A search among crystals of space group I4/mmm for a given maximum zone-centre phonon frequency without LO shift

One of 14 crystals of space group I4/mmm with a maximum zone-centre phonon frequency without LO shift of 448.9 cm⁻¹, within a tolerance of 70.0 cm⁻¹, is sought. The candidates are calculated in turn with PET-OMAD-S, using UPET.

Earlier calculations provide the mean nearest-neighbour distance for every candidate. These values are collected in the following table.

\begin{tabular}{lr}
\hline
candidate & mean nearest-neighbour distance (Å) \\
\hline
Ca2Bi & 3.232 \\
V4W3 & 2.624 \\
Ca2Sb & 3.171 \\
MgC2 & 1.565 \\
VMo4Si10 & 2.563 \\
NbMo2 & 2.727 \\
NbNi3 & 2.541 \\
Hf2NbC3 & 2.249 \\
RbN2 & 1.728 \\
Pd8Mo & 2.680 \\
Ca2As & 2.978 \\
Sr2Hg & 3.384 \\
ScCo2Si2 & 2.352 \\
W4Mo3 & 2.722 \\
\hline
\end{tabular}

Among crystals of space group I4/mmm, earlier results indicate that the maximum zone-centre phonon frequency without LO shift is mostly lower where the mean nearest-neighbour distance is larger. The candidates are selected with this in mind.

As the first candidate, Ca2Sb is taken. Its maximum zone-centre phonon frequency without LO shift comes out as 223.7 cm⁻¹. A crystal with a smaller mean nearest-neighbour distance is needed because the last value is too low. The choice falls on Ca2As (mean nearest-neighbour distance 2.978 Å), which gives 239.5 cm⁻¹. To raise the result, a crystal with a smaller mean nearest-neighbour distance is required, and NbMo2, with 2.727 Å, is selected. It gives 255.1 cm⁻¹. This result is too low, so a crystal with a smaller mean nearest-neighbour distance is taken next: VMo4Si10, with a mean nearest-neighbour distance of 2.563 Å. It gives 418.8 cm⁻¹. The target of 448.9 cm⁻¹ is met within the tolerance, and the search among the crystals ends here.